At which share of Co replaced by Pt does Co (hcp) have a lattice parameter c of 3.980 Å, to within 0.002 Å? We address this with PBEsol calculations in VASP 6.6.1. Runs were possible only at the settings 0, 2.78, 4.17 and 6.25 %.

At 4.17 %, the calculation yields 3.989 Å. This is too high. One run does not show which direction to go, so a second run is made at 6.25 %. It gives 4.000 Å.

Fitting a straight line to the last two runs points to about 2.5 %. We take 2.78 % as the nearest option. The result is 3.979 Å. The result falls within the tolerance. In total, the search took three runs.